Target: a mean nearest-neighbour distance of 2.4734 Å ± 0.0200 Å, among 11 crystals that contain magnesium. Each mean nearest-neighbour distance is calculated individually with PET-OMat-S in UPET 0.3.1.

The table below lists the known mean atomic mass for every candidate.

| candidate | structure | mean atomic mass (u) |
|---|---|---|
| Mg2BeCd2Te5 | R3m | 92.0 |
| MgZn2Se3 | I-4m2 | 65.3 |
| MgPd3 | I4/mmm | 85.9 |
| GdMgCo4 | F-43m | 69.5 |
| Mg8Te3SeS4 | P3m1 | 49.0 |
| MgCd2Se2S | P3m1 | 73.2 |
| LaMgBiSb | P4/nmm | 123.5 |
| MgZn2Se2S | I-4m2 | 57.5 |
| MgSnTeC | R3m | 70.7 |
| Mg2ZnO3 | Immm | 27.0 |
| Mg3Zn3TeSe3S2 | P31m | 58.1 |

In earlier results for crystals that contain magnesium, the mean nearest-neighbour distance is mostly larger where the mean atomic mass is higher. The search relies on this within these crystals.

First, MgZn2Se3 is calculated, giving a mean nearest-neighbour distance of 2.5089 Å.

The result is above the target. We move to a lower mean atomic mass and try Mg3Zn3TeSe3S2 (58.1 u), which gives 2.4638 Å.

This is the crystal the search was looking for.